We want to know at which thickness of a film with (10-11) faces the ionisation energy of Rb2O (R-3m) reaches 1.722 eV, within 0.004 eV. We answer this with PBEsol calculations in CP2K. The atomic positions and cell shapes had already been relaxed with PBE, not with the method used for these calculations. Runs are available at 7.3, 10.9, 14.6 and 18.2 Å and at no other settings.

We begin at 7.3 Å and obtain 1.808 eV. With the first run at a limit of the range and its value too high, the remaining choices all lie on one side. The run at 14.6 Å yields 1.736 eV. Since the last step helped but did not go far enough, we move on in the same direction to 18.2 Å. The result is 1.724 eV. This is within the tolerance, so the search is complete.